Identifying, among crystals of three elements, a crystal with a specified minimum direct gap

The search covers 13 crystals of three elements, of which one with a minimum direct gap of 1.03 eV, to within 0.06 eV, is required. Each candidate is calculated individually with rev-vdW-DF2 in VASP. Previous calculations supply the following values of the formation energy for the candidates.

```
candidate  structure  formation energy (eV/atom)
Ga2SeS           R3m                      -0.642
Sn7PbO8           Cm                      -1.318
CdGeO2          P4mm                      -0.968
Ba3SnI8         P3m1                      -1.746
ZnPtO2        P4/nmm                      -0.638
B2SbN3          C2/m                      -0.432
P2Te2Se         R-3m                       0.090
B2PN            Pmm2                      -0.285
Mg3Sn5O8        P4mm                      -1.821
PbSb2Te4        R-3m                      -0.198
Sn2Se3S         P3m1                      -0.375
ZnSn7S8           Cm                      -0.553
ZnCdBr4         P2/m                      -1.063
```

Among crystals of three elements, a higher formation energy has in earlier results mostly gone together with a smaller minimum direct gap. The search draws on this tendency.

1. The first candidate is ZnCdBr4, for which the minimum direct gap comes out as 2.81 eV.
2. To lower the result, the search moves to a higher formation energy, selecting P2Te2Se (0.090 eV/atom). The value obtained is 0.38 eV.
3. Drawing a straight line through the two most recent results, the target corresponds to a formation energy of approximately -0.218 eV/atom. The closest remaining candidate is PbSb2Te4, at -0.198 eV/atom, which gives 0.17 eV.
4. Contrary to the rule of thumb, the calculation for PbSb2Te4 moves the result away from the target, so factors other than the formation energy must play a part. The search continues. To raise the result, the search moves to a lower formation energy, selecting CdGeO2 (-0.968 eV/atom). The value obtained is 1.53 eV.
5. A straight line through the last two results places the target at a formation energy of about -0.685 eV/atom. Of the remaining candidates, Ga2SeS comes closest, with -0.642 eV/atom, and gives 1.04 eV.

Accordingly, this is the crystal that was looked for, and no further candidates need be examined.